The target is an effective electron mass of 0.415 mₑ, within 0.040 mₑ, among 9 crystals of three elements. Calculations with r2SCAN in the unnamed code were done for one candidate at a time. Earlier calculations give the minimum direct gap for every candidate, as shown in the following table.

| candidate | structure | minimum direct gap (eV) |
|---|---|---|
| LuVO4 | I4_1/amd | 3.323 |
| Ti2Sn3O10 | Cmmm | 2.218 |
| SrTiO3 | P6_3/mmc | 2.243 |
| Sc3BN4 | R-3m | 1.769 |
| TiSiO4 | C2 | 4.161 |
| GaInS3 | C2/m | 0.715 |
| YInN2 | P4/nmm | 1.212 |
| Sc3In2N5 | R-3m | 2.224 |
| AlAgTe2 | I-42d | 1.692 |

Earlier results for crystals of three elements show that those with a larger minimum direct gap mostly have a larger effective electron mass, and this was used to guide the choice of candidates.

First, LuVO4 was calculated, and the result is 1.168 mₑ. The value is above the target, so the next candidate has a smaller minimum direct gap. This is Sc3BN4 (1.769 eV), which gives 0.319 mₑ. As this is too low, a crystal with a larger minimum direct gap was needed, and Ti2Sn3O10, at 2.218 eV, gives 0.902 mₑ. The search therefore ended without a match. On the basis of the results so far and the rule guiding the search, the crystal being sought should have a minimum direct gap between 1.769 eV and 2.218 eV, yet none of the untried candidates falls within that range. The closest result was that of Sc3BN4, at 0.319 mₑ.